### Searching crystals of three elements for a target bulk modulus

This section searches 10 crystals of three elements for a bulk modulus of 102 GPa within 4 GPa. Each candidate is calculated in turn with MACE-MPA-0 in MACE.

For each candidate, the mean nearest-neighbour distance is already known from earlier calculations:

```
candidate	mean nearest-neighbour distance (Å)
KNbO3 (cubic perovskite)	2.1965
LuScO3 (P-3m1)	2.1714
Y3As2P (Immm)	2.8731
Al4PN3 (Cm)	1.9725
Ga5Sb3N2 (C2)	2.2107
TiTaN2 (P-6)	2.0494
ZrGeO3 (cubic perovskite)	2.2497
ZnTeO4 (P2/c)	1.9443
Al3SbP2 (P3m1)	2.4169
GaIn2Sb3 (Cm)	2.7628
```

Earlier results for crystals of three elements show that those with a larger mean nearest-neighbour distance mostly have a lower bulk modulus. This guides the choice of candidates. The first candidate is KNbO3, and its bulk modulus comes out as 159 GPa. The result is too high. A larger mean nearest-neighbour distance points to GaIn2Sb3, with 2.7628 Å, and the calculation gives 43 GPa. A straight line through the last two results puts the target at a mean nearest-neighbour distance of about 2.4748 Å. Of the remaining candidates, Al3SbP2 comes closest, with 2.4169 Å, and gives 78 GPa. The value falls short of the target, so we move to ZrGeO3, whose mean nearest-neighbour distance of 2.2497 Å is smaller. It gives 156 GPa. None of the untried candidates has a mean nearest-neighbour distance between 2.2497 Å and 2.4169 Å, the range in which the results so far and the search rule place the wanted crystal. The search therefore ends after four runs without finding it. The closest value belongs to Al3SbP2, at 78 GPa.